# Debye temperature of crystals of space group P1 that contain sulfur: search for a target value

Which of 12 crystals of space group P1 that contain sulfur has a Debye temperature of 261.65 K within 4.00 K? Candidates are calculated one after the other with MACE-MPA-0 in MACE 0.3.16.

The mean atomic mass of each candidate is already known and is listed below.

```
candidate     mean atomic mass (u)
Si2SnS3O3                    35.45
Zr3HfTe2S2O4                 69.62
MgTiS3                       33.67
La8Se3S5O4                   78.62
ZrHfV2S8                     52.34
ZrHf3Te2S2O4                 84.17
La3Y3TaNbS14                 63.92
La8Se7SO4                    88.01
Zn2CdSe2S                    72.20
HfSnSe2S2                    86.54
Zn12Te10SeS                  90.48
Na3AgGe2S6                   42.87
```

Earlier results for crystals of space group P1 that contain sulfur show that those with a higher mean atomic mass mostly have a lower Debye temperature. This guides the choice of candidates. For HfSnSe2S2, the first candidate, the calculated Debye temperature is 199.89 K. Since the value is below the target, La3Y3TaNbS14 is chosen next for its lower mean atomic mass of 63.92 u. It yields 261.55 K. With this result the target of 261.65 K is met. This is the crystal sought.